To find the share of In replaced by Al that brings the band gap of In2O3 (R-3c) to 5.30 eV (within 0.50 eV), I ran a series of MS2 calculations in GPAW. The crystal structures come from a prior PBE relaxation. Keep in mind that I can only compute at 0, 25, 50, 75 and 100 %.

At 50 % the first calculation gives 2.51 eV.

The value is below the target, and with a single point I can't tell the direction, so I tried 25 % next, which gives 1.77 eV.

The change moved away from the target, so the next run was at 75 %, in the other direction, which gives 3.80 eV.

That moves toward the target but falls short, so I pushed on to 100 %. The result is 6.32 eV.

Neither 75 % nor 100 % is within the tolerance, although 5.30 eV lies between their results and there is no setting in between. 100 % is the closest, giving 6.32 eV. Linear interpolation gives about 90 % for the target.